## Maximum zone-centre phonon frequency without LO shift across crystals of two elements: finding a suitable candidate

This search covers 10 crystals of two elements. The goal is a maximum zone-centre phonon frequency without LO shift of 601 cm⁻¹ within 20 cm⁻¹, and candidates are calculated one after another using LAK in VASP 6.6.1.

Earlier calculations give the following values of mean nearest-neighbour distance for the candidates:

| candidate | structure | mean nearest-neighbour distance (Å) |
|---|---|---|
| GaAs | wurtzite | 2.494 |
| SnC | zinc blende | 2.208 |
| AlSb | zinc blende | 2.714 |
| CaS | rock salt | 2.867 |
| BP | wurtzite | 1.967 |
| NbN | rock salt | 2.227 |
| BaS | rock salt | 3.237 |
| RuSi | CsCl type | 2.537 |
| WO3 | ReO3 type | 1.908 |
| CsCl | rock salt | 3.482 |

We rely on a trend seen earlier for crystals of two elements: where the mean nearest-neighbour distance is larger, the maximum zone-centre phonon frequency without LO shift is mostly lower. This helps decide which candidate comes next.

1. The first candidate is CsCl, and its maximum zone-centre phonon frequency without LO shift comes out at 116 cm⁻¹.
2. That is below the target, so the next candidate should have a smaller mean nearest-neighbour distance: NbN, whose mean nearest-neighbour distance is 2.227 Å. It gives 375 cm⁻¹.
3. To bring the value up toward the target, we try a smaller mean nearest-neighbour distance. WO3, at 1.908 Å, gives 588 cm⁻¹.

This crystal falls within the tolerance of the target, so the search ends with it.